For ZnCdTe2 (P3m1), the strain along [11-20] under uniaxial stress was sought at which the volume per atom equalled 31.909 Å³ to within 0.020 Å³. The runs used PET-MAD-S 1.6 in UPET. Only the settings -1.5, -0.75, 0, +0.75 and +1.5 % were available for the runs.

The search began at 0 %, which gave 31.765 Å³. The current value was too low, and stretching a crystal usually gives it more volume. Accordingly, +1.5 % was chosen as the next setting. Its run gave 31.944 Å³. The target lay between the results at 0 % and +1.5 %, so the next run was made at +0.75 %, between the two. It gave 31.853 Å³. The search ended without a setting that met the tolerance. The target of 31.909 Å³ lay between the results for the neighbouring settings +0.75 % and +1.5 %, but neither was close enough. The closer of the two was +1.5 %, with 31.944 Å³. A straight line between the two results reached the target at about +1.21 %.